# Screening of films with (110) faces with respect to ionisation energy

The aim was to find which of 9 films with (110) faces has an ionisation energy of 4.761 eV to within 0.070 eV. Candidates were calculated one after another with VASP 6.6.1 at the RPBE level. The atomic positions and cell parameters had been optimized with PBEsol before these calculations were performed.

The following table lists the candidates together with their band gap, taken from earlier calculations.

| candidate | crystal structure | film | band gap (eV) |
|---|---|---|---|
| Pb5Se4S(110) | I4/mmm | 12.1 Å | 1.00 |
| Cd3Te2Se(110) | – | 14 Å, Se at the surface | 1.17 |
| BN(110) | zinc blende | 5.1 Å | 2.60 |
| ZrHfO4(110) | I4_1/a | 5.4 Å | 2.90 |
| Ge2N2O(110) | Cmc2_1 | 19.7 Å | 2.15 |
| AlSb(110) | zinc blende | 8.7 Å | 0.72 |
| WSiO4(110) | I4_1md | 8.7 Å | 0.40 |
| Cd3Te2S(110) | – | 14 Å, S at the surface | 1.01 |
| PbCl2(110) | fluorite | 12.2 Å | 3.43 |

The choice of the next candidate was based on earlier results for films with (110) faces, according to which a larger band gap is mostly accompanied by a higher ionisation energy.

The search was started with BN(110), giving 6.344 eV. This result is too high, so a crystal with a smaller band gap was chosen next: WSiO4(110), whose band gap is 0.40 eV. It gave 4.646 eV. A straight line through the last two results put the target at a band gap of about 0.55 eV. Of the candidates left, AlSb(110) came nearest, at 0.72 eV, and gave 4.784 eV. This crystal is therefore the one that was sought, and the search was ended.